**Which of the crystals that contain sulfur has the required density of states near the Fermi level**

This search goes through 13 crystals that contain sulfur one at a time, calculating the density of states near the Fermi level with PBE in CP2K, until one reaches 0.650 states/eV per atom within 0.030 states/eV per atom. From earlier calculations, the candidates have the following volumes per atom:

```
candidate	structure	volume per atom (Å³)
VWCS	R3m	12.37
TaVS5	I4mm	31.80
ZrWS2	Pmm2	16.09
TiS	NiAs type	14.85
Zr2InS3	P-3m1	22.19
NbSF2	P4/mmm	20.05
ZrSnS4	Cmmm	23.91
ZrS	rock salt	17.94
LaS	rock salt	25.60
PtRuS4	Cmmm	18.26
GaInGeS4	I-4m2	20.87
MgSn3S4	R-3m	23.75
Zn2PbSe2S	P-3m1	21.73
```

The choice is guided by earlier results for crystals that contain sulfur: in these, a larger volume per atom usually comes with a lower density of states near the Fermi level. For VWCS, the first candidate, the density of states near the Fermi level is 0.756 states/eV per atom. That is too high, so next is a crystal with a larger volume per atom: TiS, at 14.85 Å³. It gives 0.631 states/eV per atom. So this is the one, and the search is complete after two runs.